The target is a minimum direct gap of 1.16 eV for MoTeSe (single layer), with a tolerance of 0.01 eV. The setting to be varied is the biaxial strain in its plane. All runs use r2SCAN in GPAW. Only the settings 0, +1.2, +2.4 and +3.6 % can be computed. Values between them are not available.

The first run, at 0 %, gives 1.26 eV. The value from the first run is too high. That run used the outermost setting, so nothing lies further in that direction. We therefore turn to +1.2 %, and obtain 1.16 eV. This lies within the tolerance of the target, so the search ends.